## The minimum direct gap of GaN (zinc blende) as a function of strain along [001] under uniaxial stress

I looked for the strain along [001] under uniaxial stress at which GaN (zinc blende) has a minimum direct gap of 2.136 eV, allowing 0.005 eV either way, and used r2SCAN+D3(BJ) in GPAW 26.7.0 for every run. The available settings are 0, +0.75, +1.5 and +2.25 %. No runs are possible between or beyond these values.

The search began at 0 %, with a result of 2.197 eV.

Starting from the extreme setting gave a result above the target, so there was only one direction left to go. I moved to +1.5 %, and the result was 2.135 eV. Since this lies within the tolerance, no further runs were needed. The search took two runs in total.